Among 11 crystals that contain gallium, a crystal with a band gap of 0.434 eV, within 0.080 eV, is sought. Each band gap comes from a revPBE+D3(BJ) calculation in CP2K, done one candidate after another. Each candidate's mean nearest-neighbour distance, known from earlier calculations, is given in the following table.

| candidate | structure | mean nearest-neighbour distance (Å) |
|---|---|---|
| AlGaIn2O6 | R3 | 1.97 |
| GaInP2 | P-4m2 | 2.41 |
| Al6GaSb2As5 | R3m | 2.46 |
| GaB3P4 | P-43m | 2.02 |
| LiGaTe2 | R3m | 2.58 |
| AlGa6P7 | R3m | 2.34 |
| Li2AlGaO4 | C2/m | 1.97 |
| GaN | rock salt | 2.12 |
| GaInAs2 | P-4m2 | 2.51 |
| Ga3AlAs4 | Amm2 | 2.44 |
| GaIn3As4 | P-43m | 2.54 |

For crystals that contain gallium, earlier results indicate that the band gap is mostly smaller where the mean nearest-neighbour distance is larger, which informs the choice of candidate. Li2AlGaO4 is the first candidate. Its band gap is 4.843 eV. Since the result is too high, LiGaTe2 is chosen for its larger mean nearest-neighbour distance (2.58 Å). It gives 0.000 eV. A straight line through the last two results puts the target at a mean nearest-neighbour distance of about 2.53 Å. Of those left, GaIn3As4 comes nearest (2.54 Å), and it gives 0.000 eV. Since the result is too low, Al6GaSb2As5 is chosen for its smaller mean nearest-neighbour distance (2.46 Å). It gives 0.453 eV. Here the result falls within the tolerance, identifying this crystal as the one looked for.